# Crystals that contain vanadium screened by formation energy

Which of 11 crystals that contain vanadium has a formation energy of −0.731 eV/atom, within 0.100 eV/atom? We calculate the formation energy with rSCAN in VASP, one candidate at a time. The following table collects the volume per atom of the candidates, as obtained in earlier calculations.

| candidate | volume per atom (Å³) |
|---|---|
| V2Si2O7 (Fd-3m) | 8.57 |
| VRu (CsCl type) | 13.32 |
| VPtSi (half-Heusler) | 16.19 |
| Li2NbVO6 (Fm-3m) | 11.24 |
| V3Re (P4/mmm) | 13.46 |
| MgTaVO6 (Cm) | 11.59 |
| VRh (CsCl type) | 13.94 |
| Rb2NbVO6 (Fm-3m) | 12.42 |
| TaV (P-3m1) | 16.18 |
| VIrSi (half-Heusler) | 15.55 |
| VPbNO2 (P4/mmm) | 11.54 |

We can use a trend from earlier results for crystals that contain vanadium: those with a larger volume per atom mostly show a higher formation energy. VPbNO2 is the first candidate. Its result is −1.361 eV/atom. The result lies below the target, so we pick Rb2NbVO6, whose volume per atom of 12.42 Å³ is larger. Its result is −2.395 eV/atom. Contrary to the rule of thumb, Rb2NbVO6 takes us away from the target. More than the volume per atom is at play, so the search continues. Because the last result is too low, the next choice is VIrSi, a crystal with a larger volume per atom (15.55 Å³). It gives −0.732 eV/atom. This crystal therefore meets the target of −0.731 eV/atom, and the search is complete.